**Searching among crystals of space group R3m for a target elastic constant C11**

Here the question was which of 10 crystals of space group R3m reaches an elastic constant C11 of 77.8 GPa, to within 5.0 GPa. The candidates were done one after another with SevenNet-0 in SevenNet 0.13.0. We already have the mean nearest-neighbour distance of each candidate from previous calculations. They are:

```
candidate	mean nearest-neighbour distance (Å)
Al2Cd3O6	2.05
ScAlO3	1.93
AlAuTe2	2.66
Si4Ge2SnC3	2.08
CdPbTeSe	3.00
PrYO2F2	2.37
Zn5Te4Se	2.62
In7Cu4Sb	2.77
GaB4AsP4	2.01
Al2In2SbAs3	2.57
```

Earlier results for crystals of space group R3m show that those with a larger mean nearest-neighbour distance mostly have a lower elastic constant C11. That gives a sensible way to choose which candidate to try. I started with In7Cu4Sb, which gives 71.2 GPa. The result is below the target. I therefore moved to a crystal with a smaller mean nearest-neighbour distance, namely AlAuTe2 (2.66 Å), which gives 54.5 GPa. This time the rule of thumb failed: AlAuTe2 ended up further from the target. Clearly there is more to it than the mean nearest-neighbour distance, but the search continues. Since the value falls short, the next candidate is Al2In2SbAs3, whose mean nearest-neighbour distance of 2.57 Å is smaller. The result is 77.0 GPa. That is close enough to 77.8 GPa, so the search stops with this crystal.